Finding the strain along [010] under uniaxial stress at which the volume per atom of AlInBN3 (P2_1) is 9.771 Å³, within 0.009 Å³, took several PBEsol calculations in Quantum ESPRESSO, which I describe below. I should add that I can only run the calculations at -3.6, -2.4, -1.2 and 0 % and at nothing in between.

My starting point was 0 %, and the result there was 9.892 Å³. The value so far was too high, and since stretching a crystal usually gives it more volume, the next setting had to lie on the side that corrects this. I chose -2.4 %, which gave 9.774 Å³. Since this lies within the tolerance, the search was complete after two runs.